## Searching crystals that contain platinum for a target volume per atom

Here we go through 11 crystals that contain platinum, calculating the volume per atom of one at a time with MACE-MPA-0 in MACE 0.3.16, until one reaches 13.8 Å³ within 0.1 Å³. The mean atomic mass is already known for every candidate and is listed below.

| candidate | structure | mean atomic mass (u) |
|---|---|---|
| Co4PdPt5 | P4/m | 132 |
| MnFe2PtGe2 | P3m1 | 84 |
| Co3Pd3PtW | P-4m2 | 109 |
| AuPtSn6Bi2 | C2 | 152 |
| Co2NiPtSi4 | Pm | 60 |
| Al3CuPtIr | P4mm | 89 |
| LiPt | WC type | 101 |
| NiPt5SiGe3 | Amm2 | 128 |
| Pd2PtRuGe4 | Pm | 100 |
| PtW3 | Cu3Au type | 187 |
| PtSi4 | P4/nbm | 61 |

Earlier results for crystals that contain platinum show that those with a higher mean atomic mass mostly have a larger volume per atom. This guides the choice of candidates.

Our first choice is MnFe2PtGe2, with a result of 13.6 Å³.

This is too low, so we go to a crystal with a higher mean atomic mass: Al3CuPtIr, whose mean atomic mass is 89 u. It gives 13.7 Å³.

So this is the crystal that matches the target of 13.8 Å³, and the search ends.